To find a crystal with a Sommerfeld coefficient of 16.412 mJ/(K²·mol of atoms), within 0.600 mJ/(K²·mol of atoms), among 9 crystals that contain cobalt, the candidates are calculated successively with PBEsol+DMFT in w2dynamics 1.1.5 on the bands of Quantum ESPRESSO 7.5. The crystal structures had been relaxed beforehand with r2SCAN. DMFT describes the paramagnet at 600 K. Previous calculations supply the following values of the maximum instantaneous d-shell moment for the candidates.

```
candidate   structure  max. instantaneous moment of a d shell (μB)
Al4Co2AgRu     I4/mmm                                          1.4
Al8Co          I4/mmm                                          1.4
Co2Ni4Pt3        C2/m                                          1.8
Co2C             Pnnm                                          1.5
Co3Ni3Pd          R3m                                          1.8
AlCo2AgTe4      I-42m                                          1.7
HfVCo2         P4/mmm                                          2.2
CoNiPd2Si4         Pm                                          1.3
ZnCo2Si        P4/mmm                                          1.3
```

For crystals that contain cobalt, earlier results suggest that a larger maximum instantaneous d-shell moment usually accompanies a larger Sommerfeld coefficient, and the candidates are chosen with this in mind. The first calculation, for ZnCo2Si, gives a Sommerfeld coefficient of 1.925 mJ/(K²·mol of atoms). The result lies below the target. A candidate with a larger maximum instantaneous d-shell moment is therefore selected, namely Co2Ni4Pt3, at 1.8 μB, and its calculation yields 16.788 mJ/(K²·mol of atoms). This crystal is therefore the one sought, and the search ends.